The search seeks, among 10 crystals of space group P4/mmm that contain platinum, one with a basal-plane product of resistivity and mean free path of 5.82 ×10⁻¹⁶ Ω m² to within 0.20 ×10⁻¹⁶ Ω m², calculating each candidate in turn with PBEsol in GPAW. The Fermi velocity of each candidate, known from earlier calculations, is listed below.

| candidate | mean Fermi velocity (×10⁵ m/s) |
|---|---|
| Ga2PtRh | 5.5 |
| Al2PtW | 6.3 |
| PtRu | 4.8 |
| TaPt | 6.2 |
| FePt | 5.1 |
| Pt3Ru | 3.6 |
| PtWMo2 | 6.0 |
| Ta2PtW | 4.0 |
| NiCu2Pt | 2.7 |
| Cu2PtW | 2.8 |

Candidates are selected according to a trend among crystals of space group P4/mmm that contain platinum: earlier results show that a higher Fermi velocity mostly goes with a larger basal-plane product of resistivity and mean free path.

Calculation begins with Pt3Ru, whose basal-plane product of resistivity and mean free path is 4.57 ×10⁻¹⁶ Ω m². Too low, so the search turns to a higher Fermi velocity, choosing PtRu (4.8 ×10⁵ m/s), which gives 3.98 ×10⁻¹⁶ Ω m². The value for PtRu runs against the expected trend, and Fermi velocity alone does not determine the outcome. To raise the result, PtWMo2, with a higher Fermi velocity of 6.0 ×10⁵ m/s, is calculated next: 5.91 ×10⁻¹⁶ Ω m². It is thus the crystal sought, found after three runs.